Calculations with PBEsol, performed in GPAW, were used to establish at which biaxial strain in the (110) plane the strain normal to the plane of Te (Pm-3m) came to -0.98 % within a tolerance of 0.20 %. Runs were possible only at the following settings: -1.5, -0.75, +0.75 and +1.5 %.

Starting at -1.5 %, the calculation gave a value of 1.65 %.

The current value was too high, and because a crystal that is stretched in a plane usually gets thinner across it, the search turned to the side this implied. At +0.75 % the result was -0.92 %.

The value was within the tolerance, so the search concluded after two runs.